The strain normal to the plane of Ta3W2C5 (I4/mmm) is to reach 0.66 % within 0.06 %. The biaxial strain in the (001) plane needed is found by calculations with PBE in VASP 6.6.1. Calculations can be run at -1.6, -0.8, +0.8 and +1.6 % and at no other settings.

Starting at -0.8 %, the result is 0.32 %.

-1.6 % comes next, because the value is too low and a crystal that is stretched in a plane usually gets thinner across it. It yields 0.63 %. The search is complete after two runs, as this result lies within tolerance.